Si2Ge3Sn (Cm) and share of Ge replaced by P: a step-by-step search for a wanted lattice parameter c

Our question is at what share of Ge replaced by P the lattice parameter c of Si2Ge3Sn (Cm) reaches 8.11 Å, allowing a tolerance of 0.01 Å. To answer it, we run calculations with MACE-MPA-0 in MACE. Only 0, 4.17, 8.33 and 16.67 % are available as settings for the runs, and any answer must be chosen from among them.

The first run is made at 8.33 % and gives a value of 8.14 Å. The value is above the target. Since one run does not show the direction, we try 0 % next and get 8.18 Å. From a linear estimate based on the latest two runs, the target should be reached at about 14.6 %. We choose 16.67 % as the nearest setting and obtain 8.11 Å. This is close enough to 8.11 Å to count as a match, so no further runs are needed. In total we made three runs.

Before moving on, let us collect the runs we have just described in one table, keeping the order in which they were done.

| share replaced (%) | c (Å) |
|---|---|
| 8.33 | 8.14 |
| 0 | 8.18 |
| 16.67 | 8.11 |